This section records a search among 10 crystals of space group P4/mmm for one with a formation energy of -0.58 eV/atom, within 0.06 eV/atom. Each candidate was calculated in turn with PBEsol in Quantum ESPRESSO 7.5. The table below gives the known mean atomic mass of every candidate.

| candidate | mean atomic mass (u) |
|---|---|
| ZrMoN2 | 54 |
| Zr2CuPt | 110 |
| LiCdAu6 | 163 |
| In2AgN | 88 |
| TiCdSeO2 | 54 |
| Ta2CuRu | 132 |
| Ca3BN3 | 25 |
| CoNiSi2 | 43 |
| MgTiPd2 | 71 |
| Sr2MnCoO6 | 39 |

Among crystals of space group P4/mmm, earlier results show that those with a higher mean atomic mass mostly have a higher formation energy. I used this to guide the choice. A first run for Ta2CuRu gives -0.06 eV/atom. Too high, so I looked for a lower mean atomic mass and took Zr2CuPt (110 u). The result is -0.55 eV/atom. This crystal is the one I was looking for.